This search asks at which strain along [0001] under uniaxial stress the effective hole mass of AlFe2BiO6 (R3) reaches 1.412 mₑ, within 0.007 mₑ. SCAN calculations in VASP answer it. A prior relaxation with PBEsol provides the crystal structures for these calculations. For this question, the data set offers runs at -0.75, 0, +0.75 and +1.5 % and nowhere else.

At 0 %, the first calculation yields 1.376 mₑ.

That is too low, and one run does not show which way to go, so a second run follows at +0.75 %. It gives 1.411 mₑ. This lies within the tolerance, so the search stops.